This section determines the biaxial strain in the (001) plane at which InAg3 (Cu3Au type) attains a Fermi velocity of 11.94 ×10⁵ m/s, with a tolerance of 0.01 ×10⁵ m/s. All runs use PBEsol in VASP. The available runs are limited to -1.5, -1, -0.5 and 0 %.

The first run, at 0 %, gives 12.21 ×10⁵ m/s. The opening run sat at one end of the range of settings. Its value is too high. This leaves only the settings on one side. The search continues with -0.5 %, which yields 12.05 ×10⁵ m/s. By a linear estimate, the target lies at about -0.84 %. The closest setting we can use is -1 %, which gives 11.96 ×10⁵ m/s. The value moved toward the target without reaching it. We therefore go on to -1.5 %, which yields 11.94 ×10⁵ m/s. The result falls within the tolerance around the target. The search is complete after four runs.